We want the biaxial strain in the (0001) plane at which LuSi2 (P6/mmm) has a volume per atom of 18.362 Å³, give or take 0.020 Å³. The runs below use r2SCAN in VASP. You can't pick an arbitrary value here. Runs are possible only at 0, +0.5, +1 and +1.5 %.

I started at 0 %, which gives 18.010 Å³. At this point the result is too low. The physics helps here: stretching a crystal usually gives it more volume. So +0.5 % is the sensible next step, and it returns 18.132 Å³.

From the last two results, a straight line hits the target at roughly +1.44 %. The nearest setting, +1.5 %, gives 18.365 Å³. That is within the tolerance, so the search stops here.